### The band gap of Si (diamond) as a function of thickness of a hydrogen-capped film with (111) faces: locating a target value

The aim here is to find the thickness of a hydrogen-capped film with (111) faces at which the band gap of Si (diamond) comes to 0.79 eV, within 0.03 eV. Each step is an LDA calculation run in SIESTA. Calculations are available only at 6.3, 9.4, 12.5 and 15.7 Å, so the answer has to be one of these settings.

We begin at 6.3 Å and obtain 1.33 eV. The first run used a setting at the end of the available range, and its result was too high. Only settings on one side therefore remain, and the next to try is 9.4 Å, which gives 1.03 eV. That was in the right direction but fell short, so the next run is at 12.5 Å, further along, which gives 0.88 eV. Still short of the target, we push on to 15.7 Å, where the result is 0.79 eV. This is within the tolerance, so the search ends here.